This entry searches 14 crystals of space group P4mm that contain oxygen for a formation energy of -1.835 eV/atom. A deviation of 0.030 eV/atom is accepted. Each candidate is calculated in turn with PBEsol in ABINIT.

The table below lists one value per candidate. That value is the volume per atom, taken from earlier calculations.

<table>
<tr><th>candidate</th><th>volume per atom (Å³)</th></tr>
<tr><td>BaTiO3</td><td>12.697</td></tr>
<tr><td>Sr2TiPbO6</td><td>14.120</td></tr>
<tr><td>ZrTiGe2O6</td><td>13.005</td></tr>
<tr><td>TiPbSO2</td><td>16.403</td></tr>
<tr><td>TiPbSeO2</td><td>17.396</td></tr>
<tr><td>PbTiO3</td><td>12.568</td></tr>
<tr><td>TiPbTeO2</td><td>19.115</td></tr>
<tr><td>TiSnPb2O6</td><td>13.191</td></tr>
<tr><td>Sr2ZrPbO6</td><td>14.787</td></tr>
<tr><td>LiNbO3</td><td>12.407</td></tr>
<tr><td>ZrTiPb2O6</td><td>13.511</td></tr>
<tr><td>ZrTiSn2O6</td><td>13.377</td></tr>
<tr><td>Ba2TiPbO6</td><td>14.315</td></tr>
<tr><td>HfTiPb2O6</td><td>13.275</td></tr>
</table>

The choice of candidate follows a rule for crystals of space group P4mm that contain oxygen. In earlier results, a larger volume per atom mostly came with a higher formation energy.

The calculation for ZrTiGe2O6 comes first. Its formation energy is -2.280 eV/atom.

The target is higher. Hence Sr2ZrPbO6 is tried, whose volume per atom is larger at 14.787 Å³. Its value is -2.493 eV/atom.

The step to Sr2ZrPbO6 went the wrong way. The rule of thumb does not always hold. The volume per atom is one factor among others. A result that is too low calls for a larger volume per atom. The candidate TiPbSeO2 has 17.396 Å³. It yields -1.825 eV/atom.

This result meets the target of -1.835 eV/atom. The search ends with this crystal.